Using ABINIT 10.8.3 and WC, the density of states near the Fermi level is calculated for candidates from a set of 11 crystals that contain hafnium, one at a time, until a value within 0.060 states/eV per atom of 0.472 states/eV per atom is found. Prior to these calculations, all structures were relaxed with PBE. Known values of mean atomic mass for all candidates:

```
candidate,mean atomic mass (u)
ZrHfN2 (Pmmn),74
HfTi2WSi4 (Pm),71
Hf2SnC (P6_3/mmc),122
ZrHf (WC type),135
ZrHf4C5 (I4/mmm),87
Zr2HfC3 (I4/mmm),66
HfTa2WSi4 (Pm),105
ZrHf (R-3m),135
HfWN2 (P-6m2),98
ZrHf (CsCl type),135
Hf2CN (P4/mmm),96
```

Selection rule, valid for crystals that contain hafnium: a higher mean atomic mass mostly indicates a higher density of states near the Fermi level, according to earlier results.

1. Starting with HfWN2, the calculation yields a density of states near the Fermi level of 0.295 states/eV per atom.
2. Since the value falls short of the target, the search moves to a higher mean atomic mass. HfTa2WSi4, at 105 u, gives 0.484 states/eV per atom.

This crystal meets the criterion, which concludes the search.